Using VASP with PBEsol, we calculate the work function of 13 films that contain nitrogen one at a time until one comes within 0.09 eV of 2.35 eV.

From earlier calculations, we have the following values of mean nearest-neighbour distance for the candidates.

| candidate | crystal structure | film | mean nearest-neighbour distance (Å) |
|---|---|---|---|
| ZrRuN2(11-20) | R-3m | 6.6 Å | 2.099 |
| Hf5NbN6(100) | C2/m | 9.5 Å | 2.158 |
| Hf3C2N(100) | C2/m | 20.5 Å | 2.247 |
| GaBSbN(11-20) | P3m1 | 5.2 Å | 1.766 |
| TaNbCN(11-20) | R3m | 7.8 Å | 2.093 |
| NbN(10-10) | NiAs type | 10.3 Å | 2.150 |
| ZrWN2(11-20) | P-6m2 | 7.3 Å | 2.080 |
| Sc4AlN5(100) | C2/m | 4.5 Å | 1.961 |
| Na3N(11-20) | P6/mmm | 4.4 Å | 2.364 |
| ZrN(001) | rock salt | 15.9 Å | 2.234 |
| TaNbN2(100) | Imm2 | 4.4 Å | 2.094 |
| AlGaInN3(11-20) | P3m1 | 9.1 Å | 1.934 |
| Sc4InN5(100) | C2/m | 13.8 Å | 2.123 |

Looking at earlier results for films that contain nitrogen, a larger mean nearest-neighbour distance usually comes with a smaller work function. The search makes use of this.

Our first calculation, for Hf3C2N(100), yields 3.12 eV. That is too high, so we turn to a crystal with a larger mean nearest-neighbour distance: Na3N(11-20), whose mean nearest-neighbour distance is 2.364 Å. It gives 2.29 eV. This crystal fits the target of 2.35 eV, which ends the search.